## GeSn (Pm) and the share of Ge replaced by P needed for a target lattice parameter b

To find where the lattice parameter b of GeSn (Pm) comes to 4.3281 Å, within 0.0100 Å, we vary the share of Ge replaced by P and calculate each setting with GFN1-xTB in tblite 0.8.0. Each candidate setting must come from this list: 0, 6.25, 12.5 and 25 %.

We start at 25 % and obtain 4.5511 Å. The search starts at an extreme setting, and the value there is too high. That leaves only one direction to go. Setting 12.5 % comes next and yields 4.4298 Å. Fitting a straight line to the last two runs, we expect the target at about 2.0 %. The run at 0 %, the nearest setting, returns 4.3283 Å. This result lies close enough to the target of 4.3281 Å, and the search ends after three runs.